# Selecting from crystals that contain zinc by band gap

We search 13 crystals that contain zinc for one with a band gap of 2.434 eV to within 0.100 eV, running PBE calculations in GPAW one candidate at a time. We took structures that had already been relaxed with PBEsol. The candidates and their mean atomic mass, which is known in advance, are as follows.

| candidate | structure | mean atomic mass (u) |
|---|---|---|
| CaZnO2 | I4_1/amd | 34.36 |
| ZnIn2Se4 | Aem2 | 87.27 |
| MgZn2Te3 | P-4m2 | 89.64 |
| ZnSiN2 | Pna2_1 | 30.37 |
| ZnSnSbP | I2_12_12_1 | 84.21 |
| ZnSnN2 | R-3m | 53.03 |
| Sc4ZnCdO8 | F-43m | 34.69 |
| Zn2CdP2 | P-42m | 61.02 |
| Zn2PI | R3m | 72.16 |
| TiZn2Pd | P4/mmm | 71.26 |
| MgZn2S3 | Pmn2_1 | 41.87 |
| ZnHgTeS | R3m | 106.41 |
| Zn3CdO4 | Pm | 46.57 |

Among crystals that contain zinc, a higher mean atomic mass has mostly gone with a smaller band gap in earlier results, which helps us decide what to try.

1. Our first calculation is for TiZn2Pd, and it gives a band gap of 0.000 eV.
2. Too low. We move to ZnSiN2, whose mean atomic mass is lower at 30.37 u, and get 3.445 eV.
3. A straight line through the last two results puts the target at a mean atomic mass of about 42.37 u. Of the crystals left, MgZn2S3 comes nearest, at 41.87 u, and gives 2.480 eV.

With this result within the tolerance, we have found our crystal after three runs in total.